For V (bcc), I look for the share of V replaced by Nb that brings the lattice parameter a to 3.23 Å, with a tolerance of 0.01 Å. Each run is a PBEsol calculation in VASP. The settings at which I am able to carry out runs are 0, 25, 50, 75 and 100 %.

At 25 % the calculation gives 3.05 Å. This falls short of the target. To learn which way the value moves, I need a second run, and at 75 % I get 3.20 Å. The direction was right and the step too small. At 100 %, further on, the value is 3.27 Å. Between the neighbouring settings 75 % and 100 % the result passes 3.23 Å, but neither of them comes within the tolerance. Of the two, 75 % is closer, giving 3.20 Å. If I draw a straight line between them, it meets the target at roughly 86 %.

Here, in the order in which I made them, are all the runs discussed so far.

| share replaced (%) | a (Å) |
|---|---|
| 25 | 3.05 |
| 75 | 3.20 |
| 100 | 3.27 |